The aim of this numerical experiment is to find the biaxial strain in the (10-10) plane at which the minimum direct gap of SiGe3 (R3m) reaches 0.704 eV, within 0.009 eV, using HSE06 calculations in VASP 6.6.1. The crystal structures were taken from an earlier relaxation with PBE. Within the present set of calculations, the setting can take only the values -3, -2, -1 and 0 %, and values in between are not accessible.

We begin at -2 %, where the calculation yields 0.801 eV. Since the value is too high and a single point cannot indicate which way to proceed, a second run at -3 % follows. It gives 0.703 eV.

That is close enough to the target, so the search stops at this point, having taken two runs. Interpolation between the results places the exact value of 0.704 eV at about -2.99 %.